The biaxial strain in the (110) plane at which GeSn (zinc blende) reaches a given volume per atom

This part of the data set asks at which biaxial strain in the (110) plane the volume per atom of GeSn (zinc blende) reaches 27.98 Å³, within 0.07 Å³. The answer comes from calculations with mBEEF in VASP. The settings covered by the runs are -2.25, -1.5, -0.75 and 0 %. No other settings can be checked with this data.

The search starts at 0 %, where the result is 28.83 Å³. So far the value is too high. It is known that stretching a crystal usually gives it more volume. This points to -0.75 % as the next setting, and the run there gives 28.47 Å³. A straight line through the last two runs reaches the target at about -1.77 %. The nearest available setting is -1.5 %, which gives 28.12 Å³. Since the last step did not go far enough, -2.25 % is tried next, and it gives 27.79 Å³. No available setting gives a result close enough to 27.98 Å³. The target lies between the results of two neighbouring settings, -2.25 % and -1.5 %, and neither is within the tolerance. -1.5 % comes closest, with 28.12 Å³. On a straight line between the two results, the target falls at about -1.82 %.